Here we search for the pressure that gives Al2SeS (P-6m2) a lattice parameter c of 15.21 Å, with a tolerance of 0.04 Å, by running PBE+D3(BJ) calculations in VASP 6.6.1. Runs are available at 0, 1, 2 and 4 GPa and at no other settings.

A first calculation at 0 GPa yields 15.99 Å.

The result is too high, and pressure usually shortens the lattice parameters. Following that, we choose 2 GPa for the next run and obtain 15.47 Å.

That was a step the right way but too small. Going on to 4 GPa gives 15.18 Å.

That result is close enough to 15.21 Å, and we can stop.

For reference, here are all the runs from this section, in the order they were carried out.

\begin{tabular}{lr}
\hline
pressure (GPa) & c (Å) \\
\hline
0 & 15.99 \\
2 & 15.47 \\
4 & 15.18 \\
\hline
\end{tabular}